Matching a target Young's modulus within crystals of space group Cm

We are looking for a crystal among 11 crystals of space group Cm with a Young's modulus of 170.2 GPa, give or take 6.0 GPa. Each candidate is calculated in turn with MACE-MPA-0+D3(BJ) in MACE 0.3.16. Earlier calculations give the mean nearest-neighbour distance for each candidate:

```
candidate     mean nearest-neighbour distance (Å)
Al2GaAs2P                                   2.389
GaIn3Se4                                    2.594
Mg2Cd4Te5Se                                 2.737
Ba2SrTi3O9                                  2.060
Ga6SbAsP4                                   2.388
LaLuY2O6                                    2.239
Bi3Sb3Te5Se4                                2.965
Mg2TiSiO6                                   1.838
Rb2KNaS6                                    2.507
Zn4Cd4Te7S                                  2.631
Zr3Hf3S2N6O                                 2.185
```

To choose among the candidates, we lean on earlier results for crystals of space group Cm. In those, a larger mean nearest-neighbour distance mostly came with a lower Young's modulus. Our first calculation is for Rb2KNaS6. The result is 22.4 GPa. The result is below the target, so we move to a smaller mean nearest-neighbour distance and try Mg2TiSiO6, at 1.838 Å. It gives 168.2 GPa. This is close enough to the target of 170.2 GPa, so the search ends with this crystal after two runs.